The task is to find which of 10 crystals of space group C2/m has a longitudinal speed of sound of 4.9 km/s, within 0.1 km/s. Single-candidate runs with SevenNet-0 in SevenNet 0.13.0 are used.

The mean atomic mass of each candidate is already known:

```
candidate     mean atomic mass (u)
LuGaAg2O4                     65.6
Cd2Pb3Te2Se3                 133.9
Mg2V2O7                       23.9
GaWS4                         63.6
NaLi3H8Cl4O4                  12.9
In3Ag5O4                      79.0
Mg4Te2SeS                     57.9
Hf2Te2SeS                    120.5
ScTaO4                        48.3
Mn2NiIr                       90.2
```

Trend for crystals of space group C2/m from earlier results: higher mean atomic mass, mostly lower longitudinal speed of sound. The search follows this trend. The search begins with GaWS4, for which the calculated longitudinal speed of sound is 4.4 km/s. Since the result falls short of the target, the search turns to ScTaO4, whose mean atomic mass is lower, at 48.3 u. Its result is 6.2 km/s. By a linear estimate, the target corresponds to a mean atomic mass of roughly 59.4 u. Of those left, Mg4Te2SeS, at 57.9 u, is the closest and yields 4.6 km/s. Search ended without a match. From the results obtained and the search rule, the wanted crystal should have a mean atomic mass between 48.3 u and 57.9 u. No untried candidate falls in this interval. Closest result: Mg4Te2SeS, with 4.6 km/s.